This section describes a search among 11 crystals of space group P4_2/mnm for a formation energy of -0.3851 eV/atom, allowing 0.0400 eV/atom. Candidates are calculated one at a time with PET-OMat-S in UPET. As a starting point, earlier calculations supply the mean nearest-neighbour distance of each candidate, summarised below.

| candidate | mean nearest-neighbour distance (Å) |
|---|---|
| ZnS | 2.33 |
| ZrNi4As2 | 2.42 |
| HfNi4P2 | 2.31 |
| In3Fe | 2.63 |
| CoSn3 | 2.65 |
| Tl3Fe | 2.76 |
| TiNi4As2 | 2.39 |
| Tl3Ru | 2.75 |
| Al3Ru | 2.45 |
| In3Os | 2.69 |
| Ga3Ru | 2.47 |

Among crystals of space group P4_2/mnm, a larger mean nearest-neighbour distance mostly goes with a higher formation energy, as earlier results show. This tells us which candidates to try first.

The first candidate is Tl3Ru. Its formation energy is 0.2314 eV/atom.

Since the value is too high, we choose Ga3Ru, which has a smaller mean nearest-neighbour distance of 2.47 Å. The calculation yields -0.3566 eV/atom.

This is close enough to the target of -0.3851 eV/atom, so this is the crystal we set out to find.